## Crystals that contain silicon screened for band gap

The target is a band gap of 4.283 eV, within 0.100 eV. The candidates are 8 crystals that contain silicon. They are calculated one after the other with optB88-vdW in SIESTA. These calculations start from structures already relaxed with r2SCAN.

For guidance, here is the known mean atomic mass of each candidate:

```
candidate    structure  mean atomic mass (u)
SiGe2Sn3O12         P2                    40
TiSi2SnO8         P3m1                    29
NiPd2IrSi4          Pm                    72
TiVWSi6             P2                    50
TiSi2GeO8           P3                    25
Si5SnC6           P3m1                    28
Si7Sn3           I-4m2                    55
SiGeSn3             Pm                    91
```

For crystals that contain silicon, mean atomic mass and band gap mostly move in opposite directions in earlier results. A higher mean atomic mass thus points to a smaller band gap. This rule is limited to crystals that contain silicon. The search begins with TiSi2SnO8. The result is 3.428 eV. The value falls short. A lower mean atomic mass should help, so TiSi2GeO8 (25 u) is next. It gives 4.277 eV. This is within the tolerance. The search is complete.